The search covers 11 crystals that contain sulfur, looking for a minimum direct gap of 2.098 eV within 0.060 eV, and each candidate is calculated individually with LAK in VASP. For all candidates the mean atomic mass is known in advance, as shown in the following table.

| candidate | mean atomic mass (u) |
|---|---|
| SrHfS3 (cubic perovskite) | 72.46 |
| Cs2Ga2SO3 (R-3m) | 60.67 |
| Al2SeS (Pmn2_1) | 41.25 |
| CdS (zinc blende) | 72.23 |
| Cd2SeS (P3m1) | 83.96 |
| ZnS (zinc blende) | 48.72 |
| MgHgS2 (R3m) | 72.25 |
| Zn3SeS2 (I-4m2) | 56.54 |
| K5PS4Cl2 (Amm2) | 35.47 |
| Mg3ZnS4 (P4/mmm) | 33.32 |
| YAgSO (I-4m2) | 61.21 |

In earlier results for crystals that contain sulfur, those with a higher mean atomic mass have mostly had a smaller minimum direct gap, and this guides the choice here.

The first candidate is Cd2SeS, and its minimum direct gap comes out at 1.382 eV.

As the result lies below the target, the search continues with YAgSO, where the mean atomic mass is lower at 61.21 u, and obtains 2.109 eV.

This is the one we were after, which ends the search after two runs.